Choosing one of the crystals that contain tin by its bulk modulus

I tried to identify which of 8 crystals that contain tin has a bulk modulus matching 73 GPa within 5 GPa. For this I ran PBEsol calculations in the unnamed code, one candidate at a time. Earlier calculations give the volume per atom for every candidate. I list them below.

\begin{tabular}{lr}
\hline
candidate & volume per atom (Å³) \\
\hline
Nb2SnC (P6\_3/mmc) & 15.54 \\
Ni3Sn (Pmmn) & 12.42 \\
Cu3Sn (Fm-3m) & 13.88 \\
Hf2SnC (P6\_3/mmc) & 16.96 \\
ZnSnP2 (I-42d) & 22.24 \\
CsSnI3 (cubic perovskite) & 46.08 \\
SnSe (Cmcm) & 25.52 \\
ZrSnTe (P4/nmm) & 23.66 \\
\hline
\end{tabular}

I chose the next candidate based on earlier results for crystals that contain tin, where a larger volume per atom usually comes with a lower bulk modulus.

The search started with Ni3Sn, whose bulk modulus turned out to be 191 GPa.

This was too high, so I chose a crystal with a larger volume per atom next: SnSe, whose volume per atom is 25.52 Å³. It gave 41 GPa.

Using the last two results for a linear estimate, I expected the target at a volume per atom of about 22.73 Å³. Among the remaining crystals, ZnSnP2 with 22.24 Å³ was the nearest, and its result was 73 GPa.

So this is the crystal I was searching for, and I stopped at this point.